Worked exercise: setting the mean nearest-neighbour distance of Ti3Nb3Al2C4 (P-3m1) through the biaxial strain in the (0001) plane

We wanted to find the biaxial strain in the (0001) plane at which the mean nearest-neighbour distance of Ti3Nb3Al2C4 (P-3m1) came to 2.2627 Å, within 0.0010 Å, and answered this with rSCAN calculations in VASP. Calculations were limited to the settings -1, 0, +1 and +2 %.

The search started with a run at 0 %, which gave 2.2703 Å.

Given a value that was too high, and given that stretching a crystal usually moves its atoms apart, the search moved to -1 %. The calculation returned 2.2634 Å.

The value was within the tolerance of the target, which ended the search.